## Which of the crystals of space group Cm has the wanted band gap

The target is a band gap of 2.0 eV, with a tolerance of 0.1 eV, among 9 crystals of space group Cm. Each candidate is calculated separately with LAK in VASP 6.6.1. All geometries come from an earlier relaxation with PBEsol.

For each candidate the mean atomic mass is already available, as listed here.

```
candidate   mean atomic mass (u)
Rb2IBrO6                    47.4
Sc2TiSiO7                   25.3
AlIn2AsP2                   65.6
In6AsP5                     76.6
InSbTe2S                   104.8
Ti2FeTe3Se                  87.6
Al2B2SbP3                   36.3
Li4VInO6                    24.1
MgZn2CdTe4                  97.2
```

Earlier results for crystals of space group Cm show that those with a higher mean atomic mass mostly have a smaller band gap. That guides the choice of the next candidate.

The first candidate is Rb2IBrO6, with a band gap of 3.2 eV.

The last result lies above the target. Going to a higher mean atomic mass, the choice is AlIn2AsP2 with 65.6 u, giving 2.0 eV.

That matches the target within the tolerance, so the search stops with this crystal.